Our goal is an effective electron mass of 0.71 mₑ, within 0.03 mₑ, among 15 crystals of three elements. We compute the effective electron mass of one candidate after another with r2SCAN in VASP. Previous calculations supply the minimum direct gap for all candidates, which the table shows.

```
candidate         structure  minimum direct gap (eV)
MgCd5S6                P31m                    1.974
MgZn3O4                P3m1                    1.669
WGeO5                    Pm                    1.656
BiPO4                  Cmcm                    4.635
Sr2ZnN2              I4/mmm                    1.099
CaLa2Se4              I-42d                    2.251
LiAsH6                  R-3                    1.007
TlAg3Se2               C2/m                    0.741
LaAlO3     cubic perovskite                    4.142
MgZn3O4               I-42m                    1.838
CsBaI3                 Cmcm                    4.324
Cd4HgTe5               Imm2                    0.762
In6AsP5                  Cm                    0.841
GaCuS2                 R-3m                    1.615
TiGeO4                 R-3m                    4.535
```

Among crystals of three elements, a larger minimum direct gap mostly goes with a larger effective electron mass, according to earlier results. This guides our next pick.

1. First we calculate GaCuS2, which gives an effective electron mass of 0.31 mₑ.
2. The result falls short, so we pick CaLa2Se4, whose minimum direct gap is larger at 2.251 eV. We obtain 0.64 mₑ.
3. The value is too low. Next comes LaAlO3, whose minimum direct gap of 4.142 eV is larger, and it gives 0.54 mₑ.
4. LaAlO3 goes the wrong way. The rule of thumb fails here, and other factors besides the minimum direct gap matter. Since the value lies below the target, we move to a larger minimum direct gap and take TiGeO4, at 4.535 eV. It yields 3.39 mₑ.
5. Linear estimate: a minimum direct gap of about 4.165 eV. Among the remaining crystals, CsBaI3 (4.324 eV) comes nearest, and its result is 0.71 mₑ.

The result lies within the tolerance of the target, which makes this the crystal we seek.